This section shows how the share of As replaced by P needed for a density of 5.31 g/cm³ in InAs (zinc blende) can be found by calculation. We accept a deviation of 0.04 g/cm³ and use SevenNet-l3i5 in SevenNet 0.13.0. Only the settings 0, 25, 50, 75 and 100 % are available for the calculations.

Our starting point is 25 %, which gives 5.14 g/cm³. So far the result is too low. To find out which direction raises it, we try 0 % and obtain 5.31 g/cm³. With this result the target is met within the tolerance. In total the search required two runs.